Search over biaxial strain in the (001) plane for a target density of MnFeNi6 (P4/mmm)

For MnFeNi6 (P4/mmm), the question was at which biaxial strain in the (001) plane its density would equal 8.49 g/cm³, within 0.01 g/cm³. It was answered with MEAM calculations run in LAMMPS. Runs were possible only at -0.5, 0, +0.5 and +1 %.

The first run, at +1 %, gave 8.45 g/cm³.

At this point the result was too low. It is known that stretching a crystal usually lowers its density, so the search moved to +0.5 %. This gave 8.49 g/cm³. That value was close enough to 8.49 g/cm³, and the search stopped there, having taken two runs.